## Finding the share of Cd replaced by Hg that gives ZnCd3S4 (Amm2) a set lattice parameter c

At which share of Cd replaced by Hg would the lattice parameter c of ZnCd3S4 (Amm2) come to 11.553 Å, within 0.005 Å? We answered this with PBEsol runs in VASP. Runs were possible only at 0, 33.3, 66.7 and 100 %.

The search began at 33.3 %, with a result of 11.472 Å. The result fell short of the target. To find the direction, a second run followed at 66.7 %, which gave 11.495 Å. The direction was right but the step too small, so we tried 100 %. This gave 11.555 Å. This was within the tolerance, and the search ended after three runs. An interpolation between the runs placed exactly 11.553 Å at about 98.9 %.